Tuning the mean nearest-neighbour distance of Zr2HfN3 (C2/m) by shear strain between [100] and [010]

Using the unnamed code with PBEsol, we search for the shear strain between [100] and [010] giving Zr2HfN3 (C2/m) a mean nearest-neighbour distance of 2.2136 Å, within 0.0020 Å. Any run has to use one of 0, +2.25, +4.5 and +6.75 %.

The first run, at 0 %, gives 2.2493 Å. Starting from an extreme setting left just one direction open once the first value proved too high. Next in line is +4.5 %, which yields 2.2288 Å. Drawing a straight line through the last two points puts the target near +7.8 %. We run the closest available setting, +6.75 %, and get 2.2148 Å. Since this falls within the tolerance, no further run is needed.